Question: which of 13 crystals of space group C2/c that contain oxygen reaches a density of 3.68 g/cm³, within 0.10 g/cm³? I compute candidates one by one using rigid-ion Morse in LAMMPS 22 Jul 2025.

Known values of the mean atomic mass for the candidates:

\begin{tabular}{lr}
\hline
candidate & mean atomic mass (u) \\
\hline
Al2Ge2O7 & 28 \\
ZrSi2O6 & 27 \\
Ba2MnO3 & 63 \\
CaNiSi2O6 & 25 \\
MgZnSi2O6 & 24 \\
SrZnSi2O6 & 31 \\
SiGeO4 & 27 \\
CaZnSi2O6 & 26 \\
ScAlO3 & 24 \\
Mg3ZnO4 & 25 \\
CaMgSi2O6 & 22 \\
SiGe2SnO8 & 35 \\
MgGeO3 & 29 \\
\hline
\end{tabular}

Within crystals of space group C2/c that contain oxygen, earlier results link a higher mean atomic mass to a higher density in most cases. I let this steer the search. I start with CaMgSi2O6, which gives 3.19 g/cm³. Since the value falls short, I move to a higher mean atomic mass and choose Al2Ge2O7 (28 u). The result is 4.13 g/cm³. Too high. I pick MgZnSi2O6, with a lower mean atomic mass of 24 u, and get 3.62 g/cm³. This is the crystal I was looking for, so the search ends here.